Our question: at what strain along [110] under uniaxial stress does the transverse strain of CdTe (zinc blende) reach 0.353 %, within 0.080 %? We answer it with r2SCAN calculations in VASP. The available settings are -2.4, -1.2, +1.2 and +2.4 %. No values in between can be computed here.

We start at +1.2 %. The result is -0.407 %. We are too low at the moment. Recall that a crystal that is stretched in one direction usually shrinks across it. This points us to -2.4 %, which gives 0.797 %. A linear estimate gives about -1.1 %. We pick -1.2 %, the closest available setting. The run gives 0.401 %. This is within the tolerance, and the search ends. In total we made three runs.